Sought is the biaxial strain in the (001) plane at which Ti2SiGe (Pmmm) has a density of 5.554 g/cm³, within 0.006 g/cm³. Calculations with PBEsol in VASP are used. Only -1.5, -0.75, 0, +0.75 and +1.5 % are supported as settings for new runs.

At −0.75 %, a value of 5.526 g/cm³ is obtained. It is known that stretching a crystal usually lowers its density. With the current value too low, −1.5 % was therefore chosen next, and 5.556 g/cm³ was obtained. With this, 5.554 g/cm³ is matched within the tolerance after two runs, and the search is closed. An exact 5.554 g/cm³ would correspond to about −1.450 %, as interpolated between the runs.